# Picking a crystal by mean nearest-neighbour distance from among crystals that contain indium

Which of these 14 crystals that contain indium has a mean nearest-neighbour distance of 2.299 Å? We accept anything within 0.030 Å and check candidates one by one with PET-OMAD-S calculations in UPET 0.3.1. For every candidate we already know the mean atomic mass, listed below.

```
candidate     structure  mean atomic mass (u)
Ga4In3As5N2         R3m                 73.28
AlInCu2Se4          I-4                 73.10
GaInBN3            P3m1                 39.56
AlIn6P7           I-4m2                 66.62
In2HgS4          spinel                 79.78
Ga2InP3          Cmc2_1                 57.86
ScAlInN3           I4mm                 38.13
Al2In3BN6          P31m                 41.11
GaInP2            P-4m2                 61.62
ScAl2InN4          P4mm                 33.72
Al2In3SbN4           Cm                 57.62
InCu3Rh2O6         C2/m                 50.61
AlGaIn2SbAs3         Cm                 84.11
ScAlGaInSe6          R3                 73.03
```

To choose the next candidate, we lean on earlier results for crystals that contain indium, which show that those with a higher mean atomic mass mostly have a larger mean nearest-neighbour distance.

Starting with ScAl2InN4, the mean nearest-neighbour distance is 2.013 Å.

With the value below the target, InCu3Rh2O6 is tried next for its higher mean atomic mass of 50.61 u. The result is 1.886 Å.

That went the wrong way: InCu3Rh2O6 took us away from the target. The mean atomic mass is only a rough guide. As the result falls short of the target, Ga4In3As5N2, with a higher mean atomic mass of 73.28 u, is calculated next and gives 2.295 Å.

This is the crystal we were looking for, so the search ends here.